The task is to find, among 11 crystals of four elements, one with a band gap of 3.372 eV, within 0.100 eV. Candidates are calculated one by one with PBE0 in VASP 6.6.1. All structures come from an earlier relaxation with PBE.

For guidance, here is the known mean atomic mass of each candidate:

| candidate | mean atomic mass (u) |
|---|---|
| Ba2TiPbO6 (Fm-3m) | 63 |
| La2ScAlO6 (R-3) | 45 |
| YNbSi2O8 (I-4) | 30 |
| MgCd3Te2S2 (P3m1) | 85 |
| SrCaSn2O6 (P4/mmm) | 46 |
| AlCuAsBr (I2_12_12_1) | 61 |
| MgZn3Se2S2 (P3m1) | 55 |
| Hg4TeSe2S (P3m1) | 140 |
| Zr2HfNi3Sn3 (Imm2) | 99 |
| Al5GaAs2P4 (Pm) | 40 |
| La2SbBrF2 (P4mm) | 86 |

Earlier results for crystals of four elements show that a higher mean atomic mass mostly goes with a smaller band gap. This guides the choice among these candidates. SrCaSn2O6 is calculated first and gives 3.477 eV. The result is above the target, so we pick a crystal with a higher mean atomic mass. This is MgZn3Se2S2, with 55 u. It yields 3.338 eV. Its result meets the target of 3.372 eV. This crystal is the answer.